### Finding the strain along [001] under uniaxial stress that gives LiAl (Fd-3m) a wanted mean nearest-neighbour distance

Using PBE in GPAW, the mean nearest-neighbour distance of LiAl (Fd-3m) is calculated at several values of the strain along [001] under uniaxial stress until it comes to 2.7584 Å, within 0.0005 Å. The available settings are 0, +1, +2 and +3 %. Runs at other values are not possible.

At 0 % the result is 2.7560 Å.

The value so far is too low. Since stretching a crystal usually moves its atoms apart, the next setting should lie on the side that corrects this, so the next run uses +1 %. It gives 2.7582 Å.

The result falls within the tolerance. No further runs are needed.